# Searching crystals of space group P3m1 for a target minimum optical phonon frequency

Which of these 10 crystals of space group P3m1 has a minimum optical phonon frequency of 19.3 cm⁻¹, to within 2.0 cm⁻¹? We find out by calculating candidates one after another with PET-MAD-S 1.6+D3(BJ) in UPET. Here is the mean nearest-neighbour distance of each candidate, taken from earlier calculations:

| candidate | mean nearest-neighbour distance (Å) |
|---|---|
| Al3As2P | 2.4031 |
| Sb2Te2S | 2.9127 |
| Bi3Te2Se | 3.0406 |
| Mo4Te3Se5 | 2.5798 |
| Mg2BrCl3 | 2.5296 |
| Al2SbAs | 2.5131 |
| Cd2BrCl3 | 2.6660 |
| Sn3SeS5 | 2.5890 |
| CsRbSnF6 | 2.2040 |
| GaInP2 | 2.4006 |

For crystals of space group P3m1, earlier results point to a trend: as the mean nearest-neighbour distance goes up, the minimum optical phonon frequency mostly goes down. So a larger mean nearest-neighbour distance suggests a lower minimum optical phonon frequency, and we pick accordingly.

Starting with Sn3SeS5, we get a minimum optical phonon frequency of 23.7 cm⁻¹.

Above target, so on to Cd2BrCl3, where the mean nearest-neighbour distance is larger (2.6660 Å). It gives 23.5 cm⁻¹.

The result is above target, so a larger mean nearest-neighbour distance is called for. Sb2Te2S has 2.9127 Å and comes out at 14.2 cm⁻¹.

That wraps up the search. Going by the results so far and the rule we used to guide it, the crystal we want should have a mean nearest-neighbour distance between 2.6660 Å and 2.9127 Å, but none of the untried candidates falls in that range. The closest result was Cd2BrCl3's, at 23.5 cm⁻¹.